### Finding a crystal with the wanted minimum direct gap among crystals of space group R3

The target was a minimum direct gap of 3.7 eV, within 0.1 eV, and the candidates were 12 crystals of space group R3. I calculated them one at a time with PBEsol in VASP.

Values of mean nearest-neighbour distance for all candidates were available from earlier calculations, as follows:

```json
[
  {"candidate": "K2NbBiO6", "mean nearest-neighbour distance (Å)": 2.14},
  {"candidate": "MgHfCdGeO6", "mean nearest-neighbour distance (Å)": 1.97},
  {"candidate": "Ga5InAs6", "mean nearest-neighbour distance (Å)": 2.46},
  {"candidate": "Lu2MgHfO6", "mean nearest-neighbour distance (Å)": 2.08},
  {"candidate": "AlIn2N3", "mean nearest-neighbour distance (Å)": 1.99},
  {"candidate": "ScAl2GaSe6", "mean nearest-neighbour distance (Å)": 2.54},
  {"candidate": "Na2TiMoO6", "mean nearest-neighbour distance (Å)": 1.94},
  {"candidate": "Li2TiWO6", "mean nearest-neighbour distance (Å)": 1.90},
  {"candidate": "SrZnSn2O6", "mean nearest-neighbour distance (Å)": 2.09},
  {"candidate": "AlGa4InP6", "mean nearest-neighbour distance (Å)": 2.37},
  {"candidate": "BaHfFe2O6", "mean nearest-neighbour distance (Å)": 2.02},
  {"candidate": "Ga3SbO6", "mean nearest-neighbour distance (Å)": 1.98}
]
```

Among crystals of space group R3, earlier results showed mean nearest-neighbour distance and minimum direct gap mostly moving in opposite directions: a larger mean nearest-neighbour distance usually meant a smaller minimum direct gap. This guided the choice.

My first pick was AlIn2N3, with a result of 0.6 eV. That was too low, so I took a crystal with a smaller mean nearest-neighbour distance next: Li2TiWO6, with a mean nearest-neighbour distance of 1.90 Å. It gave 3.6 eV. The result was within the tolerance, so the search among the crystals ended here after two runs.